**Finding the biaxial strain in the (0001) plane that gives HfSiC2 (R3m) a wanted density**

The aim is to find the biaxial strain in the (0001) plane at which HfSiC2 (R3m) has a density of 7.072 g/cm³, to within 0.007 g/cm³. Runs are made with MACE-MPA-0 in MACE. Possible runs are restricted to the settings -0.5, 0, +0.5 and +1 %.

A first calculation at 0 % gives 7.117 g/cm³.

The value so far is too high. Since stretching a crystal usually lowers its density, the next setting should lie on the side that corrects this, so the next run uses +0.5 %. It gives 7.072 g/cm³. That is close enough to the target 7.072 g/cm³, and the search ends after two runs.